Finding the strain along [010] under uniaxial stress that gives ZnCd3Se2S2 (Pm) a chosen transverse strain

Using LAMMPS with Stillinger-Weber, runs at several values of the strain along [010] under uniaxial stress are made until the transverse strain of ZnCd3Se2S2 (Pm) is within 0.04 % of -0.18 %. Runs are available only at the following settings: -1.5, -0.75, +0.75 and +1.5 %.

A first run at +1.5 % yields -0.38 %. The value so far is too low. Since a crystal that is stretched in one direction usually shrinks across it, the next setting to try is +0.75 %, and it gives -0.20 %. The result lies within the tolerance, and the search is finished.